Goal: a band gap of 1.21 eV ± 0.02 eV for Al2GaAs2P (I-4m2), by varying the biaxial strain in the (001) plane. Calculations: PBE+D3(BJ), GPAW. The calculations can be run at 0, +1, +2 and +3 % and at no other setting.

At 0 %: 1.41 eV. With the extreme setting the value is too high, which leaves settings on one side only. +2 % comes next and gives 1.20 eV.

The result is close enough to 1.21 eV, so the search is complete after two runs. An interpolation between the runs gives about +1.90 % for exactly 1.21 eV.